This section follows a search among 15 crystals of 5 elements for a band gap of 4.82 eV, within 0.10 eV, in which the candidates are calculated one at a time with r2SCAN in GPAW 26.7.0. Previous calculations have already established the formation energy of the candidates, and these values are listed here.

```
candidate	formation energy (eV/atom)
Zn3CuSiSn3P8 (C2)	-0.239
TaNbVCN2 (Amm2)	-0.920
AlGa3InSb4As (Cm)	-0.282
TiSn3TeSe3S4 (Cm)	-0.620
LaYCu2Te2O2 (P4mm)	-2.052
Ti2TaPd3SiGe2 (Pm)	-0.653
Ta6NbSbN8O8 (P1)	-1.887
Cu4Hg2GeSnS8 (Amm2)	-0.403
BaSrTaSnO6 (P4/mmm)	-2.769
CsKTiAg2Te4 (Pma2)	-0.853
TiSn3Te3SeS4 (Cm)	-0.533
ZrHfSiGeO8 (I-4)	-3.068
TiNbAl2Co2Pt2 (Pmmm)	-0.508
MgCdGePbO6 (R3)	-1.669
Mg7Zn2CdSe4S6 (P1)	-1.361
```

Earlier results for crystals of 5 elements show that those with a higher formation energy mostly have a smaller band gap. This guides the choice among the candidates. The first candidate is MgCdGePbO6, whose band gap comes out as 1.02 eV. As the last result is too low, we move to BaSrTaSnO6, whose formation energy is lower at -2.769 eV/atom, and obtain 0.00 eV. With BaSrTaSnO6 the result moves away from the target rather than towards it. The formation energy is thus not all that matters, though it still guides the further search. As the last result is too low, we move to ZrHfSiGeO8, whose formation energy is lower at -3.068 eV/atom, and obtain 4.88 eV. With this value inside the tolerance, the crystal in question has been found.